The biaxial strain in the (010) plane is sought at which ZnAl4Ag2Pd (Amm2) has an in-plane stress of 2.5 GPa (tolerance 0.2 GPa). Runs are done with WC in SIESTA 5.4.2. The available settings are limited to -1.6, -0.8, +0.8 and +1.6 %, and no runs are possible in between.

The initial calculation is made at -1.6 % and returns -1.5 GPa. Status: the value is too low. It is known that more stretching needs more tensile stress. Setting +0.8 % lies on the side this indicates, and its result is 1.2 GPa.

A straight line through the last two runs reaches the target at about +1.96 %. The nearest available setting, +1.6 %, gives 2.4 GPa. That meets the target of 2.5 GPa within the set tolerance, so no further runs are needed.